# Locating the target volume per atom in a screen of crystals that contain copper

This report tracks a search among 12 crystals that contain copper for a volume per atom of 12.11 Å³ within 0.60 Å³, using BLYP+D3(BJ) in VASP, one candidate per run.

The mean atomic mass of each candidate is already known:

```
candidate    structure  mean atomic mass (u)
CuO          NiAs type                    40
Cu3Au       Cu3Au type                    97
CuO               Cccm                    40
CuI             P4/nmm                    95
CuI               Cmcm                    95
CuO           wurtzite                    40
CuO               C2/c                    40
Cu2Te           P6/mmm                    85
CdCu3       Cu3Au type                    76
AlCu         CsCl type                    45
CuPd         CsCl type                    85
CuI        zinc blende                    95
```

In earlier results for crystals that contain copper, the volume per atom is mostly larger where the mean atomic mass is higher. This is used to pick candidates.

The first calculation, for CuO (Cccm), gives 11.03 Å³.

Too low. We move to a higher mean atomic mass and take AlCu (45 u), which gives 12.33 Å³.

This crystal fits the target within tolerance, so the search stops here.